From a set of 12 crystals that contain strontium, a crystal with a mean nearest-neighbour distance of 2.22 Å (tolerance 0.03 Å) is sought. The calculations are carried out with PBE in VASP, for one candidate at a time. The values of the mean atomic mass, known beforehand for all candidates, are given in the table below.

```
candidate       structure  mean atomic mass (u)
SrH2             fluorite                    30
Sr2MnO4            I4/mmm                    42
Ba3SrSb2             Immm                   124
Sr2Pb2BiAs2Cl3         Cm                   105
SrTiO3                R3m                    37
Ba2SrTi3O9           Amm2                    43
BaSrZr2O6            I4mm                    50
BaSrYTaO6           F-43m                    59
Sr2GaAgO4          P4/mmm                    52
Sr2PtSeO6            I4/m                    55
SrNi2As2           P4/nmm                    71
BaSrSO                R3m                    68
```

The search is guided by earlier results for crystals that contain strontium: in these, a higher mean atomic mass is mostly accompanied by a larger mean nearest-neighbour distance. SrTiO3 is taken as the starting candidate, and its mean nearest-neighbour distance is found to be 2.06 Å. With the value too low, BaSrZr2O6 is chosen next for its higher mean atomic mass of 50 u. The calculation returns 2.23 Å. This crystal therefore meets the target of 2.22 Å within the tolerance and is the one sought.